### Share of Zn replaced by Cd required for a target longitudinal speed of sound in MgZnSeS (P3m1)

The task is to find the share of Zn replaced by Cd at which the longitudinal speed of sound of MgZnSeS (P3m1) reaches 4.77 km/s, within 0.04 km/s. This is determined by calculations with SevenNet-0 in SevenNet. Calculations are available only at the following settings: 0, 33.3, 66.7 and 100 %.

At 33.3 %, the calculated value is 4.53 km/s. The value is too low, and the direction of change is not yet known, so a second run is made at 0 %, giving 4.80 km/s.

The result is within the tolerance, so no further runs are needed. Total: two runs. An interpolation between the runs places the exact value of 4.77 km/s near 3.7 %.